### Dependence of the mean nearest-neighbour distance of Ag2S (Cmcm) on biaxial strain in the (001) plane

At which biaxial strain in the (001) plane does the mean nearest-neighbour distance of Ag2S (Cmcm) come to 2.451 Å, within a tolerance of 0.001 Å? This is established through calculations with PET-MAD-S 1.6 using UPET. Calculations can be performed only at the following settings: -2.4, -1.6, -0.8 and 0 %.

The first run, at 0 %, gives 2.457 Å.

The result so far is too high. The relation that stretching a crystal usually moves its atoms apart determines the side on which the search continues, and the calculation at −1.6 % yields 2.446 Å.

Drawing a straight line through the two most recent runs gives an estimate of about −0.87 %. Of the available settings, −0.8 % lies nearest, and the run there gives 2.452 Å.

With this result the target of 2.451 Å is met within the tolerance, and the search is complete.